Goal: find the biaxial strain in the (0001) plane that brings the volume per atom of ScGeSbSe4 (R3m) to 25.272 Å³ within 0.030 Å³, using rev-vdW-DF2 calculations in Quantum ESPRESSO. I can run the calculation at -0.8, 0, +0.8 and +1.6 % and at no other setting.

At 0 % the result is 24.882 Å³. It is known that stretching a crystal usually gives it more volume. The value I have is too low, so I stepped to +0.8 % on the appropriate side and obtained 25.087 Å³. A linear estimate from the last two points puts the target near +1.52 %. I ran the closest setting, +1.6 %, and got 25.277 Å³. The result is within tolerance of the target, so no further runs are needed. Total: three runs.